Which of 9 crystals of space group P6_3/mmc that contain sodium has a density of 1.73 g/cm³, within 0.20 g/cm³? The density is calculated with PBEsol in Quantum ESPRESSO, one candidate at a time.

The candidates and their known mean atomic mass are as follows.

| candidate | mean atomic mass (u) |
|---|---|
| NaAuTe | 116 |
| Na3Bi | 69 |
| Na3As | 36 |
| NaBeSb | 51 |
| Na3P | 25 |
| Na2Pt | 80 |
| CsNa2 | 60 |
| NaTaO2 | 59 |
| Na3Sb | 48 |

Earlier results for crystals of space group P6_3/mmc that contain sodium show that a higher mean atomic mass mostly comes with a higher density. This trend guides the choice of candidates.

1. First, Na2Pt is calculated. Its density is 6.52 g/cm³.
2. Since the value exceeds the target, a crystal with a lower mean atomic mass is chosen next. This is Na3As, at 36 u, which gives 2.41 g/cm³.
3. A linear estimate based on the last two results points to a mean atomic mass of about 29 u, and Na3P, the nearest remaining candidate at 25 u, yields 1.80 g/cm³.

The result agrees with the target of 1.73 g/cm³ within the tolerance. The search ends with this crystal.